For Sc3InN (Pm-3m), the volume per atom depends on the biaxial strain in the (001) plane. We look for the setting that gives 18.08 Å³, within 0.03 Å³, using PBE in Quantum ESPRESSO. Only a fixed set of settings can be run: -1, -0.5, 0, +0.5 and +1 %.

At 0 %, the starting point, the value comes out as 17.87 Å³. Here the result is too low. Since stretching a crystal usually gives it more volume, we can tell where to look rather than guess. The next run uses +1 %, and it yields 18.14 Å³. One side of the target is covered by 0 %, the other by +1 %. The next run, at +0.5 %, sits between them and gives 18.00 Å³. We have now tried +0.5 % and +1 %, which sit next to each other among the settings. Their results lie on either side of 18.08 Å³, but neither is close enough. The best we can report is +1 %, with 18.14 Å³. A straight line between the two points meets the target at roughly +0.79 %.